**Tuning the lattice parameter c of ScIn3O6 (R3) by share of In replaced by Al**

The aim was to find the share of In replaced by Al at which ScIn3O6 (R3) attained a lattice parameter c of 13.99 Å within 0.06 Å. Calculations were performed with PBEsol in VASP. Only the settings 0, 33.3, 66.7 and 100 % were available for the calculations.

The first run, at 66.7 %, gave 13.25 Å. As the value lay below the target and its dependence on the setting was not yet known, a second point at 100 % was calculated. It gave 13.22 Å. The last step went in the wrong direction, so the next run was made on the other side, at 0 %. It gave 14.50 Å. A linear estimate from the last two runs placed the target near 40 %. The run at 33.3 %, the closest available setting, yielded 14.00 Å. With this value within the tolerance, the search ended.